For SrSe (rock salt), we searched for the pressure that brings the lattice parameter a to 6.0475 Å, allowing a deviation of 0.0100 Å, using PBEsol as implemented in VASP. Runs are available at 0, 2, 4 and 8 GPa and at no other settings.

At 0 GPa, the starting point, the result is 6.2041 Å.
The value so far is too high. Since pressure usually shortens the lattice parameters, the next run moved to 2 GPa, which gave 6.1212 Å.
From a straight line through the last pair of results, the target should be reached near 3.8 GPa. The nearest setting available to us is 4 GPa, and it yields 6.0511 Å.
This is close enough to 6.0475 Å to satisfy the tolerance, and the search stops at this point.